We want to find the strain along [001] under uniaxial stress at which the Poisson's ratio of Sc2AlN3 (I4/mmm) reaches 0.191, within 0.001. We answer this with calculations using PBEsol in Quantum ESPRESSO. Only the following settings are possible for the runs: 0, +1.5, +3 and +4.5 %.

We start at 0 %. The result is 0.195. The search started at one end of the range, and the result was too high. That leaves only the settings on one side. I chose +3 % for the next run. The result was 0.185. A straight line through the last two runs reaches the target at about +1.2 %. The nearest setting we can use is +1.5 %. It gives 0.191. That is close enough to the target of 0.191. The search stops here.

All the runs described above are listed here in order.

```json
[
  {"strain (%)": 0, "Poisson's ratio": 0.195},
  {"strain (%)": 3, "Poisson's ratio": 0.185},
  {"strain (%)": 1.5, "Poisson's ratio": 0.191}
]
```